The aim here is to find the number of layers that gives MoS2 (P6_3/mmc) a band gap of 0.93 eV, within 0.03 eV. I ran the calculations with LDA in Quantum ESPRESSO. All structures come from an earlier relaxation with rVV10, and I used them as they were. Runs can be done at 1, 2, 3 and 4 layers and at no other setting.

At 1 layer, the first run gave 1.59 eV. The first run, made at the limit of the available settings, produced a value that was too high. All remaining candidates therefore lay on one side of it, and of these I took 2 layers, which gave 1.14 eV.

The value moved the right way, not far enough. At 4 layers, further on, I got 0.95 eV. Since this lies within the tolerance, no further runs were needed. The search took three runs in total.

The runs described above appear in the table below, earliest first.

| layers | band gap (eV) |
|---|---|
| 1 | 1.59 |
| 2 | 1.14 |
| 4 | 0.95 |